# How to find the strain along [001] under uniaxial stress that gives Mn3CrO8 (C2/m) a wanted uniaxial stress

Here we search for the strain along [001] under uniaxial stress that gives Mn3CrO8 (C2/m) a uniaxial stress of -1.71 GPa, with a tolerance of 0.20 GPa, by running PBE calculations in VASP. Runs are available at -1.6, -0.8, +0.8 and +1.6 % and at no other settings.

The first run, at +1.6 %, gives 1.74 GPa. The result is too high, and more stretching needs more tensile stress. Following that, we choose -0.8 % for the next run and obtain -0.36 GPa. From a linear estimate through the last two runs we get about -2.34 %, so we run at the nearest available setting, -1.6 %. It gives -1.63 GPa. That result is close enough to -1.71 GPa, and we can stop.